Finding the biaxial strain in the (111) plane that gives TaMo (CsCl type) its target volume per atom

At which biaxial strain in the (111) plane does the volume per atom of TaMo (CsCl type) hit 16.99 Å³, within 0.01 Å³? We find out by running SevenNet-l3i5 calculations in SevenNet. The settings available for runs are 0, +0.5, +1 and +1.5 %, and only those.

The first run, at 0 %, gives 16.92 Å³.

So far the result is too low. We know that stretching a crystal usually gives it more volume, so that points to +0.5 % as the next setting. It gives 16.99 Å³. That result is within the tolerance, which wraps up the search after two runs.